# Locating a prescribed electron affinity among films that contain tellurium

Among 9 films that contain tellurium, a crystal is sought whose electron affinity lies within 0.030 eV of 3.095 eV. The electron affinity is obtained candidate by candidate from LDA calculations in CP2K. The geometries were not relaxed in the present calculations. They had been relaxed earlier with PBEsol. The band gap of each candidate is known from earlier calculations and is listed below.

| candidate | crystal structure | film | band gap (eV) |
|---|---|---|---|
| SnTe2(001) | Pa-3 | 14.9 Å | 0.2 |
| ZrInAgTe3(010) | P2_1/m | 8.2 Å | 0.7 |
| GeSn2Te2Se(11-20) | P3m1 | 6.4 Å | 0.3 |
| ZnHg4Te4Se(11-20) | R3m | 4.5 Å | 1.5 |
| CsInTe3(010) | P2_1/c | 6.6 Å | 1.5 |
| CdHg4Te5(11-20) | R3m | 6.9 Å | 1.0 |
| Sn2TeSe(11-20) | R-3m | 8.7 Å | 0.5 |
| Sb4Te3Se3(010) | C2/m | 8.3 Å | 0.8 |
| Pb5TeSe4(11-20) | R-3m | 8.7 Å | 0.9 |

Among films that contain tellurium, earlier results indicate that a larger band gap mostly goes with a smaller electron affinity. The selection of candidates is guided accordingly. The first candidate is Sb4Te3Se3(010), whose electron affinity comes out as 4.277 eV. Because the result is too high, a candidate with a larger band gap followed, namely CsInTe3(010) with 1.5 eV. The calculated value is 3.105 eV. As this agrees with the target of 3.095 eV, the crystal in question is the one sought, found after two runs.